**CuPd2Sn (Pmmm) and the share of Pd replaced by Ni needed for a target density**

We look for the share of Pd replaced by Ni that brings the density of CuPd2Sn (Pmmm) to 10.4 g/cm³, within 0.1 g/cm³, using r2SCAN calculations in the unnamed code. Only the settings 0, 25, 62.5, 87.5 and 100 % are available for calculation.

The search opens at 87.5 % with a result of 9.7 g/cm³. Too low. To find the direction, we add a run at 100 % and obtain 9.6 g/cm³.

The result moved away from the target, so we go the other way, to 25 %, which returns 10.4 g/cm³. That is within the tolerance, so the search stops here.